## Searching over the share of As replaced by Sb for a wanted density of AlInAsP (R3m)

We vary the share of As replaced by Sb for AlInAsP (R3m). The goal is a density of 4.45 g/cm³, within 0.01 g/cm³. The calculations use PET-MAD-S 1.6 in UPET. Settings in between cannot be run. The allowed settings are 0, 25, 50, 75 and 100 %.

The first setting tried is 50 %. It yields 4.36 g/cm³. The value is too low. To find the direction, we try 25 %. This gives 4.30 g/cm³.

The result drifted from the target. So we turn around and run at 75 %. It gives 4.41 g/cm³. A linear estimate from the last two runs points to about 93 %. We take the nearest setting, 100 %. The result is 4.45 g/cm³. The value lies within the tolerance. We stop after four runs.